We want the strain along [100] under uniaxial stress at which TaNb2VO10 (Pm) has a volume per atom of 12.312 Å³, to within 0.004 Å³, and we find it with PBE+D3(BJ) calculations in VASP 6.6.1. Runs are possible at -1.5, -0.75, 0, +0.75 and +1.5 %, and at no other settings.

To begin with, a run at 0 % gives 12.336 Å³.

With the current value too high, we can use a simple physical fact. Stretching a crystal usually gives it more volume. Following this, the search moves to -0.75 % and obtains 12.312 Å³. The run at -0.75 %, with 12.312 Å³, meets the target, and the search ends after two runs.